This section looks for the biaxial strain in the (0001) plane that gives ZnTe (P6_3mc) a density of 5.416 g/cm³, allowing a tolerance of 0.010 g/cm³. The calculations were carried out with PET-OMat-S in UPET 0.3.1. Because the available runs cover just -1, 0, +1 and +2 %, the question can only be answered to the resolution of these settings.

I started at +2 %, which gives 5.264 g/cm³.

It is known that stretching a crystal usually lowers its density. As the result up to this point was too low, this pointed towards +1 %, which gave 5.342 g/cm³.

A linear estimate from the last two runs puts the target at roughly +0.1 %, so the next run was at 0 %, the closest setting available. It gives 5.422 g/cm³.

This is close enough to 5.416 g/cm³ to meet the tolerance, and so the search ended.